Which pressure gives the wanted density for GeSb2Te2Se2 (I-4m2)

The density of GeSb2Te2Se2 (I-4m2) should come to 6.434 g/cm³, within 0.020 g/cm³. I searched for the pressure that does this, using LDA in SIESTA 5.4.2. Keep in mind that the settings are limited to 0, 1, 2 and 4 GPa.

The starting point was 0 GPa, which gave 6.336 g/cm³. The value is too low. From physics, pressure raises the density. So the next run uses 2 GPa. The result is 6.549 g/cm³. From the last two runs, a linear estimate gives roughly 0.9 GPa. So I ran 1 GPa, the nearest setting. That gave 6.446 g/cm³. This lies within the tolerance of the target. The search took three runs.